The goal was to identify which of 14 crystals of space group P4_2/mnm has a formation energy of −2.887 eV/atom to within 0.100 eV/atom. For this purpose, the formation energy was calculated with MACE-MPA-0 in MACE 0.3.16, one candidate after another. Values of the volume per atom for all candidates are available from earlier calculations and are listed below.

| candidate | volume per atom (Å³) |
|---|---|
| MgP2O6 | 8.22 |
| SbO2 | 13.90 |
| TcO2 | 10.77 |
| Na3PtO2 | 16.73 |
| K2Zn6O7 | 13.79 |
| NbO2 | 12.23 |
| CaBi2O6 | 14.88 |
| Ga3Co | 15.65 |
| Ta2Al | 17.17 |
| ZnO | 13.04 |
| ZnBi2O6 | 13.50 |
| BeO | 7.23 |
| GeO2 | 9.73 |
| SiO2 | 8.12 |

The choice of candidates was guided by earlier results for crystals of space group P4_2/mnm, in which a larger volume per atom mostly goes together with a higher formation energy.

1. The initial calculation, for ZnO, gives −1.542 eV/atom.
2. The value exceeds the target, and we therefore selected BeO, whose volume per atom of 7.23 Å³ is smaller. Its calculation gives −2.885 eV/atom.

With agreement within the tolerance, this crystal is the one sought, found after two runs.